Using the unnamed code at the LDA level, I search for the biaxial strain in the (010) plane that brings the minimum direct gap of B6PN5 (Cm) to 2.24 eV, with a tolerance of 0.02 eV. The structures used here had been relaxed beforehand with r2SCAN, a different method. Calculations were feasible at -2, -1, 0, +1 and +2 % and at no other setting.

The initial run at 0 % gives a value of 2.08 eV. Since the result is too low and one run does not indicate the direction, I add a run at −2 %, which gives 2.23 eV. This matches the target of 2.24 eV within the tolerance, so I stopped the search after two runs.